# A search of films that contain gallium for a target ionisation energy

We wish to identify which of 10 films that contain gallium comes within 0.10 eV of an ionisation energy of 6.11 eV. Each candidate is calculated separately in the unnamed plane-wave code with r2SCAN+D3(BJ).

Earlier calculations have already given the band gap of every candidate. These values are collected in the following table.

| candidate | crystal structure | film | band gap (eV) |
|---|---|---|---|
| InGaZnO4(11-20) | R3m | 8.2 Å | 1.9 |
| Ga3Sb2P(010) | Imm2 | 18.7 Å | 0.5 |
| GaAlP2(110) | I-42d | 3.9 Å | 2.4 |
| ScGa2N3(110) | – | 10 Å, Sc at the surface | 1.5 |
| GaInO3(10-11) | R-3 | 8.6 Å | 1.7 |
| ScGaCu2O4(11-20) | P-3m1 | 7.7 Å | 1.2 |
| Sc4AlGaN6(010) | C2/m | 13.8 Å | 0.9 |
| Al3GaO6(11-20) | R-3 | 9.8 Å | 4.3 |
| Al2GaAsP2(010) | Imm2 | 7.8 Å | 1.5 |
| AlGaInAs3(010) | Imm2 | 10.4 Å | 1.0 |

To choose among the candidates, we can draw on earlier results for films that contain gallium. In these, crystals with a larger band gap mostly have a higher ionisation energy.

We begin with Al3GaO6(11-20). Its ionisation energy comes out as 8.00 eV.

The result exceeds the target. Following the rule of thumb, we move to a smaller band gap and calculate GaAlP2(110), whose band gap is 2.4 eV. The result is 6.05 eV.

This crystal therefore meets the target of 6.11 eV, and the search is complete. It took two runs.